The question is at which pressure the lattice parameter a of AlGaIn2AsP3 (Pmm2) reaches 4.045 Å, within 0.003 Å. I answered it with calculations using PBE in CP2K. Settings other than 0, 1, 2 and 3 GPa could not be run, so only those values are covered.

At 0 GPa, the first calculation comes out at 4.100 Å. Given that pressure usually shortens the lattice parameters and that the result is too high, 1 GPa is next. That run returned 4.079 Å. A straight line through the last two runs reaches the target at about 2.6 GPa. The nearest available setting is 3 GPa, which gives 4.043 Å. That is within tolerance of the target, so the search stops here.